I need the pressure at which Co3Ni3Cu2 (R-3m) has a density of 9.9 g/cm³, with a tolerance of 0.1 g/cm³. To find it I ran EAM calculations in LAMMPS at several settings. Runs are available only at 0, 5, 10 and 20 GPa.

The first run, at 0 GPa, gives 8.7 g/cm³. Status: the value is too low. From physics, pressure raises the density. I therefore ran 10 GPa next, which returned 9.4 g/cm³.

A straight line through the last two runs reaches the target at about 17.1 GPa. The nearest available setting is 20 GPa, which gives 9.9 g/cm³. This value is acceptable, and I stopped the search.